**Matching a wanted minimum direct gap for ZrHf2TiO8 (C2/m) by adjusting the biaxial strain in the (001) plane**

Target: a minimum direct gap of 2.54 eV for ZrHf2TiO8 (C2/m), give or take 0.01 eV. The setting to find is the biaxial strain in the (001) plane. Calculations are done with PBE in VASP 6.6.1. The available settings are -2.25, -1.5, -0.75 and 0 %. There are no runs at any other setting.

We start at -2.25 %. That gives 2.60 eV. We started at one end of the settings and landed too high. So the search continues on the only side left, with -0.75 %, giving 2.50 eV. A straight line through the last two runs reaches the target at about -1.35 %. The nearest available setting is -1.5 %, which gives 2.54 eV. That is within the tolerance, so the search stops here.

All runs so far, in the sequence in which they were made, are collected below.

\begin{tabular}{lr}
\hline
strain (\%) & minimum direct gap (eV) \\
\hline
-2.25 & 2.60 \\
-0.75 & 2.50 \\
-1.5 & 2.54 \\
\hline
\end{tabular}